**Finding the share of Sr replaced by Pb that gives SrO (rock salt) the wanted density**

At which share of Sr replaced by Pb does the density of SrO (rock salt) reach 8.6 g/cm³, within 0.3 g/cm³? To answer this, we ran PBEsol calculations in the unnamed code. The available runs cover 0, 25, 50, 75 and 100 %, and nothing in between or beyond.

Starting at 25 %, we get 6.6 g/cm³. The target is higher than that, but one point isn't enough to know which way to go. A run at 50 % gives 8.0 g/cm³. Right direction, too small a step. A run further along, at 75 %, comes out at 9.3 g/cm³. The results for 50 % and 75 % bracket the target of 8.6 g/cm³, and there is no setting between them. Neither is within the tolerance, so the search stops without a match. The nearest result is 8.0 g/cm³, from 50 %. Connecting the two results by a straight line, the target is met at about 62 %.

To keep track, the runs above are listed again in the table, in the same order in which they were made.

| share replaced (%) | density (g/cm³) |
|---|---|
| 25 | 6.6 |
| 50 | 8.0 |
| 75 | 9.3 |